Using PBEsol in VASP 6.6.1, we look for the biaxial strain in the (001) plane at which the strain normal to the plane of Si3Ge5Sn2 (I-4m2) equals 1.031 % to within 0.200 %. The choice is limited to -2.4, -1.2, +1.2 and +2.4 %. Runs at other settings are not possible.

The first run, at −2.4 %, gives 1.931 %. The result so far is too high, and a crystal that is stretched in a plane usually gets thinner across it. On that basis the search continues with +1.2 %, which returns −1.014 %. A linear estimate from the last two runs puts the target near −1.3 %. We run at −1.2 %, the closest setting available, and get 0.967 %. This is within the tolerance, so the search ends here.